Using r2SCAN in the unnamed plane-wave code, we calculate the volume per atom of GaAs (zinc blende) at several values of the uniaxial strain along z until it reaches 22.48 Å³, within 0.02 Å³. Here the available settings are -3, -2.5, -2, -1.5, -1, -0.5 and 0 %, and results exist for no others.

The first run, at 0 %, gives 22.75 Å³.

The result up to now is too high. It is known that stretching a crystal usually gives it more volume, so the setting should be changed in that sense, and we therefore try -1.5 %, obtaining 22.40 Å³.

Drawing a straight line through the last two results, we expect the target near -1.16 %. We therefore run at -1 %, the closest available setting, and obtain 22.52 Å³.

The search therefore stops without success. The results for -1.5 % and -1 %, two neighbouring settings, enclose 22.48 Å³, but neither is within the tolerance. We report -1 % as the closest, with 22.52 Å³, and note that a straight line between the two results reaches the target at about -1.17 %.

The following table gathers the runs from the steps above, kept in the sequence in which they were made.

\begin{tabular}{lr}
\hline
strain (\%) & volume per atom (Å³) \\
\hline
0 & 22.75 \\
-1.5 & 22.40 \\
-1 & 22.52 \\
\hline
\end{tabular}